Adjusting the share of Ni replaced by Co to set the net spin moment per atom of MnNi6Pt (Fm-3m)

For MnNi6Pt (Fm-3m), we search for the share of Ni replaced by Co that brings the net spin moment per atom to 1.068 μB within 0.050 μB. Each run is a PBEsol calculation in GPAW 26.7.0. For this question the available settings are 0, 33.3, 66.7, 83.3 and 100 %. Intermediate values cannot be run.

The first run, at 66.7 %, gives 1.368 μB. This is too high, and one run does not tell us which way to go, so a second run is made at 33.3 %. It gives 1.155 μB.

The result moved toward the target without reaching it. Going further, to 0 %, gives 0.912 μB. The search ends without a match. The target of 1.068 μB falls between the results for 0 % and 33.3 %, which are neighbours among the available settings, yet both miss it by more than the tolerance. Of the two, 33.3 % comes closest at 1.155 μB. Interpolating linearly, the target would be reached at about 21 %.